The question considered here is which biaxial strain in the (001) plane gives ZrO2 (P2_1/c) a band gap of 3.59 eV, to within 0.01 eV. It is answered with PBE calculations carried out in GPAW. The set of settings at which calculations were possible is limited to 0, +0.75, +1.5 and +2.25 %.

The starting point is 0 %, for which the calculation returns 3.67 eV. A value that is too high at an extreme setting leaves only one direction open. Accordingly, +0.75 % was examined next, and it gave 3.63 eV. On a linear estimate from the last two points, the target should be reached at roughly +1.50 %. At +1.5 %, the nearest setting available, the calculation gives 3.58 eV. The calculation at +1.5 %, giving 3.58 eV, meets the target, and no further runs are required.